### A search over the strain along [010] under uniaxial stress for a target transverse strain in SiGe5SnC5 (Pm)

Here I looked for the strain along [010] under uniaxial stress that gives SiGe5SnC5 (Pm) a transverse strain of −0.113 %, allowing a deviation of 0.010 %. All runs used PBEsol in VASP 6.6.1. Since the calculations can only be done at -1, -0.5, +0.5 and +1 %, the question really comes down to which of these settings gets closest.

At +1 %, the starting point, the result is −0.149 %.

The current result is too low, and a crystal that is stretched in one direction usually shrinks across it. Putting those two together, the next setting to try was +0.5 %. It gave −0.074 %.

The search ends without a match. The target of −0.113 % falls between the results for the neighbouring settings +0.5 % and +1 %, and both miss it by more than the tolerance. +1 % comes closest, with −0.149 %. Interpolating linearly, the target would be reached at roughly +0.76 %.